I looked for the pressure that brings the density of W3MoTe6S2 (Pm) to 8.661 g/cm³, within 0.030 g/cm³, using vdW-DF-cx in SIESTA 5.4.2 and trying one setting after another. I should add that I can only run the calculations at 0, 1, 2 and 4 GPa and at nothing in between.

To begin with I tried 1 GPa, which gave 8.837 g/cm³. The value so far was too high, and since pressure raises the density, the next setting had to lie on the side that corrects this. I chose 0 GPa, which gave 8.645 g/cm³.

Since this lies within the tolerance, the search was complete after two runs. An interpolation between the runs puts exactly 8.661 g/cm³ at around 0.08 GPa.